Calculations with the unnamed plane-wave code at the r2SCAN level are employed to determine the share of Sc replaced by In at which the density of CuScO2 (R-3m) equals 6.350 g/cm³ within 0.090 g/cm³. Only the settings 0, 33.3, 66.7 and 100 % are accessible to the calculations, which restricts the comparison to these points.

The search begins at 66.7 %, where the result is 5.798 g/cm³. This value is too low, and since a single run cannot show which direction to take, a second run is made at 100 %, giving 6.388 g/cm³. The result is therefore close enough to the target, and the search concluded after two runs.